### Locating a crystal with a set maximum zone-centre phonon frequency without LO shift among crystals of three elements

The maximum zone-centre phonon frequency without LO shift of 8 crystals of three elements is calculated one candidate at a time, with PET-MAD-S 1.6 in UPET, until one reaches 321.3 cm⁻¹ within 8.0 cm⁻¹. Values of the bulk modulus, taken from earlier calculations, are listed for all candidates.

| candidate | structure | bulk modulus (GPa) |
|---|---|---|
| CuPd2Sn | P2_1/m | 123.14 |
| Rb5CuSe3 | P-62m | 12.83 |
| Ti4Al5Ag | P4/mmm | 107.13 |
| ScNbMo2 | P2/m | 153.79 |
| In5As2P3 | C2 | 60.97 |
| W5Si7Ge3 | Fmm2 | 192.23 |
| Zr5C2N3 | C2/m | 214.54 |
| TiAl2W | P4/mmm | 147.14 |

The choice is guided by earlier results for crystals of three elements: a higher bulk modulus usually comes with a higher maximum zone-centre phonon frequency without LO shift. Rb5CuSe3 is calculated first and gives 181.8 cm⁻¹. The value lies below the target, so Ti4Al5Ag is chosen for its higher bulk modulus, 107.13 GPa. It yields 328.1 cm⁻¹. That is close enough to the target, and this crystal is the one looked for.